The question here is which of 13 crystals that contain gallium has a formation energy of -2.16 eV/atom, to within 0.10 eV/atom. I calculated the formation energy of the candidates one after another with PBE+U, using VASP 6.6.1.

The volume per atom of every candidate is known from earlier calculations and is given in the following table.

| candidate | volume per atom (Å³) |
|---|---|
| Sr3CrGaO6 (R-3c) | 13.60 |
| BaGaNiF7 (C2/c) | 13.90 |
| Eu3Ga3Sn4 (I-43d) | 27.26 |
| Mn5Ga2FeO12 (Cm) | 10.37 |
| Na4GaFeO5 (Cmcm) | 13.17 |
| Gd3GaNi2Pd6 (P6_3/mmc) | 17.87 |
| Eu2Y4Ga17Ag5 (C2/m) | 19.88 |
| GdGaRh (Pnma) | 19.65 |
| RbCrGaO4 (Imm2) | 18.09 |
| GdGa2Fe4 (Pnnm) | 15.16 |
| Eu3Ga2Co6 (Im-3m) | 17.04 |
| KEu2GaP2 (Ibam) | 27.18 |
| LiCr2Ga3O8 (R3m) | 10.71 |

Within crystals that contain gallium, earlier calculations show that the formation energy mostly rises together with the volume per atom, such that a larger volume per atom means a higher formation energy. The search followed this trend.

The search opened with Eu3Ga3Sn4, which yielded -0.47 eV/atom. With the result too high, I selected RbCrGaO4, which has a smaller volume per atom of 18.09 Å³. It yielded -2.09 eV/atom. This matches the target of -2.16 eV/atom within the tolerance, so the search ended here after two runs.